Which strain along [0001] under uniaxial stress brings the uniaxial stress of Pr2TiAlO6 (R-3) to a set value?

Which strain along [0001] under uniaxial stress gives Pr2TiAlO6 (R-3) a uniaxial stress of 0.8 GPa, to within 0.2 GPa? Runs with SevenNet-l3i5 in SevenNet 0.13.0 settle the question. Only the settings -1, -0.5, +0.5 and +1 % are available for runs.

At −1 %, the first calculation yields −2.0 GPa. The current value is too low. From physics we know that more stretching needs more tensile stress, so −0.5 % is the sensible next choice. It yields −1.0 GPa. A linear estimate from the last two runs points to about +0.40 %. You take the closest setting, +0.5 %, and get 0.9 GPa. This lies within the tolerance, so the search stops.